**Computational search for a given band gap in crystals that contain lutetium**

Among 12 crystals that contain lutetium, one with a band gap of 4.655 eV, within 0.200 eV, is sought. The band gap is calculated for one candidate at a time at the LDA level with GPAW. All calculations were carried out on structures previously relaxed with r2SCAN.

Known values of the mean atomic mass are given for all candidates in the following table.

| candidate | mean atomic mass (u) |
|---|---|
| LuYSi2O7 (C2) | 39.28 |
| LuVO4 (I4_1/amd) | 48.32 |
| LuAlGa2Se6 (R3) | 81.52 |
| LuTaO4 (C2/m) | 69.99 |
| LuTaO4 (P2/c) | 69.99 |
| Lu2TaNbO8 (P2) | 62.65 |
| LuYZn17 (R3m) | 72.39 |
| Lu4Se3S (Pm-3m) | 121.11 |
| LuWO4 (Cmmm) | 70.47 |
| Lu2O3 (R-3c) | 79.59 |
| LuYIn6 (P4/mmm) | 119.10 |
| LuYSi2O7 (C2/m) | 39.28 |

In previous results for crystals that contain lutetium, the mean atomic mass and the band gap tend to move in opposite directions, so a higher mean atomic mass is taken to indicate a smaller band gap when candidates are selected.

A value of 3.683 eV is obtained for LuTaO4 (C2/m), the first candidate.

Since this result is too low, a crystal with a lower mean atomic mass is selected next: Lu2TaNbO8, with 62.65 u, which gives 3.509 eV.

Against the rule of thumb, Lu2TaNbO8 gives a value further from the target. The mean atomic mass is therefore not the only relevant factor, and further candidates are examined. A lower mean atomic mass is sought next because the value is too low, and LuVO4, with a mean atomic mass of 48.32 u, gives 2.833 eV.

The result for LuVO4 moves away from the target, contrary to the rule of thumb, indicating that mean atomic mass alone does not determine the outcome. The search is continued. A lower mean atomic mass is sought next because the value is too low, and LuYSi2O7 (C2), with a mean atomic mass of 39.28 u, gives 4.596 eV.

This crystal is therefore the one sought, and the search was ended after four runs.